# Biaxial strain in the (11-20) plane and the volume per atom of HfZn2SnO6 (R3)

The target is a volume per atom of 11.54 Å³ for HfZn2SnO6 (R3), within 0.03 Å³. To find the biaxial strain in the (11-20) plane that gives it, runs with PBEsol in GPAW were made. Calculations can only be run at -2.4, -1.2, 0, +1.2 and +2.4 %.

The search begins at 0 %, which gives 11.38 Å³. It is known that stretching a crystal usually gives it more volume. As the current value is too low, the next setting is +2.4 %, and it gives 11.69 Å³. From a linear estimate through the last two runs, the target lies at about +1.2 %. The closest setting, +1.2 %, gives 11.53 Å³. With this, the search is complete after three runs.